This search goes through 13 crystals of space group I-42m to find an effective electron mass of 0.19 mₑ, within 0.04 mₑ. One candidate is calculated at a time, using PBE in SIESTA 5.4.2. Before these calculations, the structures had been relaxed with PBEsol. Previous calculations provide the band gap for all candidates:

```
candidate  band gap (eV)
BaHfAl2O6          3.473
KLaSn2O6           1.563
LiHf2BiO6          2.255
SrTi2PbO6          1.894
ZrHf3S8            0.961
TiCdCu2S4          0.750
LaYAl2O6           3.687
SrHfAl2O6          3.287
NaHf2BiO6          2.320
ZrHf3Se8           0.622
ZrHf3O8            4.401
HfAl2PbO6          2.446
LiHf2SbO6          1.792
```

Previous results for crystals of space group I-42m suggest a link: a larger band gap mostly comes with a larger effective electron mass. The choice of candidates follows this.

1. ZrHf3O8 is calculated first. The result is 0.81 mₑ.
2. Too high. The search moves to a smaller band gap and takes HfAl2PbO6 (2.446 eV). Its result is 0.99 mₑ.
3. The rule of thumb fails for HfAl2PbO6, whose result moved away from the target. The band gap is only part of the picture. The search goes on. Since the value is too high, ZrHf3Se8 is chosen next for its smaller band gap, 0.622 eV. It gives 0.18 mₑ.

The result meets the target value 0.19 mₑ. This crystal is the one sought, found after three runs.